Goal of this search: a volume per atom of 14.219 Å³ for Ni2PdRuGe4 (Pm), with a tolerance of 0.020 Å³. The setting varied is biaxial strain in the (001) plane. Calculations use r2SCAN in VASP. We may pick from -2.25, -1.5, -0.75 and 0 %. No other setting can be run.

At 0 %, the first run gives 14.435 Å³. Here the result is too high. It is known that stretching a crystal usually gives it more volume. Following this, we try -1.5 %. It yields 14.233 Å³. The result matches 14.219 Å³ within the tolerance. We stop here.